Exercise: which of 12 crystals of space group P4/mmm that contain oxygen has an elastic constant C11 of 175.1 GPa, within 6.0 GPa? The elastic constant C11 is calculated with MACE-MPA-0 in MACE, one candidate at a time. Start with what is known. Earlier calculations give the following formation energies for the candidates.

```
candidate   formation energy (eV/atom)
TiPbTeO2                       -1.2881
NaLaSn2O6                      -2.2345
Sr2NbPbO6                      -2.3743
TaAlPb2O6                      -2.3482
BaCaHf2O6                      -3.4615
Ba2SrRu3O9                     -1.8711
CaZrAl2O6                      -3.0337
LiInO                          -1.2290
SrZrAl2O6                      -3.0416
BaZrAl2O6                      -2.9584
KScTi2O6                       -2.9318
Sr2NbGaO6                      -2.7727
```

What do earlier results tell us? For crystals of space group P4/mmm that contain oxygen, the elastic constant C11 is mostly lower when the formation energy is higher. We pick candidates with this in mind.

First we calculate NaLaSn2O6. This gives 280.2 GPa.

The result lies above the target. So we turn to LiInO, which has a higher formation energy of -1.2290 eV/atom. Its value is 130.5 GPa.

A straight line through the last two results puts the target at a formation energy of about -1.5286 eV/atom. Of the crystals left, TiPbTeO2 comes nearest, with -1.2881 eV/atom. It gives 177.6 GPa.

The search ends here, since this crystal is the one we looked for.